# Selecting a crystal by effective electron mass among crystals that contain zinc

This search looks among 13 crystals that contain zinc for an effective electron mass of 0.356 mₑ, within 0.010 mₑ, calculating one candidate at a time with r2SCAN in VASP.

The table below lists the band gap of each candidate, taken from earlier calculations.

```
candidate,band gap (eV)
CaZn2N2 (P-3m1),1.13
Zn5HgTe6 (Cm),1.30
ZnAlNO (Pmc2_1),2.50
RbZnF3 (cubic perovskite),4.60
ZnAlPS (R3m),2.57
Zn3CdTe2Se2 (Cmm2),1.23
ZrZnAl2N4 (Pm),2.92
Zn3PbTe2Se2 (Pm),0.86
MgZnCd3Te5 (R3m),1.35
Zn5HgSe2S4 (P3m1),1.24
MgZnCl4 (Pc),5.35
ZnCd2S3 (I-4m2),1.76
Mg3ZnC4N8 (C2),4.27
```

In earlier results for crystals that contain zinc, crystals with a larger band gap mostly show a larger effective electron mass, and the candidates are chosen accordingly.

First, Zn3CdTe2Se2 is calculated, giving 0.113 mₑ. ZrZnAl2N4 follows, as its band gap of 2.92 eV is larger and the last result was too low. The result is 0.363 mₑ. Here the result falls within the tolerance, identifying this crystal as the one looked for.